**The pressure at which La2ScAlO6 (P4/mmm) reaches the wanted lattice parameter a**

To find the pressure at which La2ScAlO6 (P4/mmm) has a lattice parameter a of 3.9508 Å (within 0.0020 Å), I did a series of PBE runs with VASP 6.6.1. Bear in mind that the only settings available for runs are 0, 1.5, 3 and 6 GPa.

At 0 GPa, the starting point, the result was 3.9738 Å.

Because pressure usually shortens the lattice parameters, a value that is too high tells you which side of the range to search. I therefore went to 1.5 GPa and got 3.9622 Å.

Fitting a straight line to the last two runs points to about 3.0 GPa. The run at 3 GPa, as close to that as the settings allow, gave 3.9511 Å.

That falls within the tolerance, so no further runs were needed.